At what share of Sn replaced by C does the mean nearest-neighbour distance of Si2Sn (I4_1/amd) reach 2.0478 Å, to within 0.0100 Å? In this example we answer that question with PBEsol calculations in VASP. Runs are possible at 0, 25, 50, 75 and 100 %, and at no other settings in between or beyond these.

Our first calculation is at 0 %. The result is 2.4587 Å. Our first run sat at one end of the range of settings, and the value it gave was too high. The only way forward is towards the other end, so we try 25 % next and obtain 2.2468 Å.

Using a linear estimate based on the last two runs, the target should lie at about 48 %. We try 50 %, the nearest available setting, which gives 2.0451 Å. That is close enough to the target of 2.0478 Å, and we can stop.